Which of the crystals of space group P-4m2 has the wanted elastic constant C33

Which of 13 crystals of space group P-4m2 has an elastic constant C33 of 243 GPa, within 5 GPa? To find out, I calculated the elastic constant C33 with PET-OMAD-S in UPET for one candidate after another. Each candidate's mean nearest-neighbour distance is known from earlier calculations and is given in the following table.

```
candidate    mean nearest-neighbour distance (Å)
Pt2PbTeS2                                   2.45
Ge6SnPb5                                    2.72
Sc2ZnCuSi4                                  2.58
HfAlTlBi2                                   2.99
TiNbAl4CuRu                                 2.69
GaIn3P4                                     2.48
Hg2SeS                                      2.58
AlInP2                                      2.42
CuInS2                                      2.33
Si3C                                        2.05
ZnCd2HgS4                                   2.46
Ge2SnPb                                     2.68
ZnCdTe2                                     2.69
```

Earlier results show that, among crystals of space group P-4m2, a larger mean nearest-neighbour distance mostly goes with a lower elastic constant C33. This guided which candidate I tried next. I started with Pt2PbTeS2, whose elastic constant C33 came out as 93 GPa. The result was below the target, so the next run was Si3C, with its smaller mean nearest-neighbour distance of 2.05 Å. It gave 246 GPa. That matches the target of 243 GPa within the tolerance, which makes this crystal the one sought. The search took two runs.